Calculations at the PET-OMat-S level in UPET were used to locate the pressure at which SiC (P6_3mc) attains a lattice parameter a of 3.05 Å, to within 0.01 Å. Runs can be carried out only at 0, 3, 6 and 9 GPa, with no intermediate settings.

A first calculation at 0 GPa gives a value of 3.09 Å. It is known that pressure usually shortens the lattice parameters. As the value reached so far is too high, the search moves to the side this points to, where 6 GPa gives 3.07 Å. This moves toward the target without reaching it, and the next run, further on at 9 GPa, yields 3.05 Å. This value is within the tolerance, so the search ends after three runs.